Finding the biaxial strain in the (001) plane that gives Sc5InN6 (C2/m) the density we want

We want to find the biaxial strain in the (001) plane at which Sc5InN6 (C2/m) has a density of 5.007 g/cm³, give or take 0.005 g/cm³. To get there, we run PBE in VASP. The runs are limited to -0.5, 0, +0.5 and +1 %, with nothing in between.

The first run, at 0 %, gives 4.973 g/cm³.

So far the result is too low. The physics helps here: stretching a crystal usually lowers its density. Following that, we pick -0.5 %, which comes out at 5.006 g/cm³. That's within the tolerance of the target, so we can stop here.